A transverse speed of sound of 3.30 km/s, within 0.10 km/s, is the target for a search among 15 crystals of three elements. Each candidate is calculated in turn with MACE-MPA-0 in MACE.

For each candidate, the mean nearest-neighbour distance has been obtained in earlier calculations. The values are as follows.

| candidate | structure | mean nearest-neighbour distance (Å) |
|---|---|---|
| Zn2RhRu | Heusler | 2.623 |
| TiNbO4 | R-3m | 2.142 |
| Y2Si3O9 | P6_3/mcm | 1.735 |
| InPb2N | P6_3/mmc | 2.776 |
| GeSnPb3 | Cm | 2.832 |
| AlCuAg | P3m1 | 2.621 |
| LiRhO2 | R-3m | 2.116 |
| HfTi2N3 | P-3m1 | 2.163 |
| LuZrN2 | R-3m | 2.318 |
| NbCrN2 | R-3m | 2.096 |
| Cr2FeTe4 | spinel | 2.646 |
| NiPtSi | Pm | 2.327 |
| Hf4C3N | Pm-3m | 2.304 |
| TiNb2Re | P2/m | 2.696 |
| GaFe3C | Pm-3m | 2.047 |

Earlier results for crystals of three elements show that those with a larger mean nearest-neighbour distance mostly have a lower transverse speed of sound. For crystals of three elements, this is used to guide the choice.

The first candidate is TiNb2Re, with a calculated transverse speed of sound of 2.46 km/s. With the result too low, NiPtSi is calculated next, as its mean nearest-neighbour distance of 2.327 Å is smaller. The value obtained is 2.06 km/s. For NiPtSi, the result departs from the target, against the expected tendency. This shows that more than the mean nearest-neighbour distance is involved. The search proceeds. A smaller mean nearest-neighbour distance is sought because the last value is too low. The candidate GaFe3C (2.047 Å) is taken and gives 3.71 km/s. A straight line through the last two results puts the target at a mean nearest-neighbour distance of about 2.117 Å. Of the remaining candidates, LiRhO2 comes nearest (2.116 Å) and gives 2.62 km/s. From a straight line through the two most recent points, a mean nearest-neighbour distance of about 2.073 Å is expected to meet the target. Among those left, NbCrN2 (2.096 Å) is nearest, and its result is 3.33 km/s. This crystal is therefore the one sought, and the search ends after five runs.